Matching a required band gap within crystals that contain indium

Goal: pick, from 9 crystals that contain indium, a crystal with a band gap of 0.60 eV within 0.08 eV. The band gap comes from PBEsol runs in the unnamed plane-wave code, one candidate at a time. Earlier calculations supply the shortest interatomic distance for every candidate. The table collects these values.

```
candidate	structure	shortest distance (Å)
Rb2InAgCl6	Fm-3m	2.521
MgInGaO4	R3m	1.928
InSb	wurtzite	2.820
InP	Pm-3n	2.560
InSb	rock salt	3.017
K2NaInF6	Fm-3m	2.071
InSb	Cmcm	2.957
InPd3	Cu3Au type	2.807
InSe	P6_3/mmc	2.624
```

The choice draws on earlier results for crystals that contain indium: where the shortest interatomic distance is larger, the band gap is mostly smaller. The search begins with InPd3. Its band gap comes out at 0.00 eV. That is too low, so the next candidate has a smaller shortest interatomic distance: InSe, at 2.624 Å. It gives 0.43 eV. The linear estimate from the last two results points to a shortest interatomic distance near 2.552 Å. We take InP (2.560 Å), the nearest of those left, and get 0.65 eV. This crystal fits the target of 0.60 eV, and the search stops here.